Search over thickness of a film with (100) faces for Co2C (Pnnm). Goal: work function 4.733 eV ± 0.007 eV. Each run uses PBEsol in GPAW 26.7.0. The available settings are limited to 4.3, 6.5, 8.6 and 10.8 Å.

Run 1 at 10.8 Å yields 4.661 eV.

The first run used the setting at one end of the range, and its value came out too low. That leaves only the settings on one side, so 8.6 Å is tried next. It gives 4.664 eV.

Not far enough yet. Continuing in the same direction to 6.5 Å: 4.734 eV.

The result lies within tolerance. Total: three runs.